For LuAl8Cu4 (I4/mmm), the biaxial strain in the (001) plane is sought that gives a density of 5.64 g/cm³, with a tolerance of 0.01 g/cm³. All runs use PET-MAD-S 1.6 in UPET 0.3.1. No setting other than -0.5, 0, +0.5 and +1 % can be used in the runs.

At +0.5 % the first result is 5.57 g/cm³.

The current result is too low. It is known that stretching a crystal usually lowers its density, so the search moves to 0 %, where the value is 5.61 g/cm³.

Drawing a straight line through the two latest results puts the target near −0.37 %, so the next run is at −0.5 %. It gives 5.64 g/cm³.

The value is within the tolerance, which ends the search after three runs.